Identifying a crystal with a chosen surface energy among films with (110) faces

Which of 12 films with (110) faces has a surface energy of 2.1 J/m², within 0.1 J/m²? We calculate the surface energy one candidate at a time with PBEsol in VASP 6.6.1. Previous calculations provide the following values of mean nearest-neighbour distance for the candidates:

```json
[
  {"candidate": "TiAlCo2(110)", "crystal structure": "P4/mmm", "film": "4.1 Å", "mean nearest-neighbour distance (Å)": 2.385},
  {"candidate": "MgIr2Si(110)", "crystal structure": "Heusler", "film": "8.4 Å", "mean nearest-neighbour distance (Å)": 2.527},
  {"candidate": "AlAs(110)", "crystal structure": "zinc blende", "film": "6.0 Å", "mean nearest-neighbour distance (Å)": 2.447},
  {"candidate": "TaRe2(110)", "crystal structure": "I4/mmm", "film": "4.5 Å", "mean nearest-neighbour distance (Å)": 2.532},
  {"candidate": "ScAlGaN3(110)", "crystal structure": "I4mm", "film": "6.5 Å", "mean nearest-neighbour distance (Å)": 2.029},
  {"candidate": "RhPb(110)", "crystal structure": "CsCl type", "film": "7.0 Å", "mean nearest-neighbour distance (Å)": 2.784},
  {"candidate": "MoB(110)", "crystal structure": "I4_1/amd", "film": "4.4 Å", "mean nearest-neighbour distance (Å)": 2.019},
  {"candidate": "CaCdAu2(110)", "crystal structure": "Heusler", "film": "9.7 Å", "mean nearest-neighbour distance (Å)": 2.899},
  {"candidate": "LaSe(110)", "crystal structure": "rock salt", "film": "10.6 Å", "mean nearest-neighbour distance (Å)": 2.953},
  {"candidate": "LiInCuAu(110)", "crystal structure": "F-43m", "film": "4.4 Å", "mean nearest-neighbour distance (Å)": 2.651},
  {"candidate": "WB(110)", "crystal structure": "I4_1/amd", "film": "6.6 Å", "mean nearest-neighbour distance (Å)": 2.008},
  {"candidate": "AgW4(110)", "crystal structure": "I4/mmm", "film": "4.6 Å", "mean nearest-neighbour distance (Å)": 2.520}
]
```

Among films with (110) faces, previous calculations indicate that those with a larger mean nearest-neighbour distance tend to have a lower surface energy. The search uses this trend.

1. For MgIr2Si(110), the first candidate, the surface energy comes out as 1.6 J/m².
2. The result falls short of the target. We turn to AlAs(110), whose mean nearest-neighbour distance is smaller at 2.447 Å, and obtain 0.9 J/m².
3. The result for AlAs(110) moved away from the target, against the rule of thumb, so mean nearest-neighbour distance does not account for everything. Since the value lies below the target, we choose MoB(110), a crystal with a smaller mean nearest-neighbour distance (2.019 Å). It returns 3.0 J/m².
4. The result exceeds the target. We turn to TiAlCo2(110), whose mean nearest-neighbour distance is larger at 2.385 Å, and obtain 2.1 J/m².

After four runs, this crystal is identified as the one sought.